At what biaxial strain in the (001) plane does the density of BN (zinc blende) reach 3.474 g/cm³, within 0.010 g/cm³? Calculations with RPBE in SIESTA were used to find out. Bear in mind that we can only look at -2, -1, 0, +1 and +2 %, since those are the settings for which runs can be done here.

The search begins at 0 %, which gives 3.422 g/cm³. The value so far is too low. Since stretching a crystal usually lowers its density, the next setting to try is −2 %, which gives 3.534 g/cm³.

From the last two runs, a linear estimate places the target at about −0.9 %. At −1 %, the closest available setting, the result is 3.477 g/cm³. The search is finished: the result lies within the tolerance, reached in three runs.